**Which of the crystals of space group R-3m comes closest to the target band gap**

Our aim was to identify, among 11 crystals of space group R-3m, a crystal with a band gap of 2.3 eV to within 0.2 eV. Each candidate's band gap was calculated in turn with HSE06 in the unnamed plane-wave code. The structures used here were relaxed beforehand with r2SCAN.

The table below gives the mean atomic mass of each candidate, which was known before the search began.

| candidate | mean atomic mass (u) |
|---|---|
| Zr2AlRh4Sb | 92.85 |
| Ba3As2O8 | 53.06 |
| InCuO2 | 52.59 |
| Zr2AlRh4Bi | 103.76 |
| LaCuO2 | 58.61 |
| GaCuO2 | 41.32 |
| Zr2AlRh4As | 87.00 |
| GePb4Te5 | 153.94 |
| LaZrN2 | 64.54 |
| HfGe5N8 | 46.69 |
| Sc2AsTe | 73.11 |

Since earlier work on crystals of space group R-3m found that a higher mean atomic mass usually accompanies a smaller band gap, the candidates were chosen with this in mind.

1. The search opened with InCuO2, which gave 1.7 eV.
2. As that fell short of the target, GaCuO2 followed, a crystal with a lower mean atomic mass (41.32 u), and it gave 2.4 eV.

The search therefore stopped with this crystal as the one being looked for.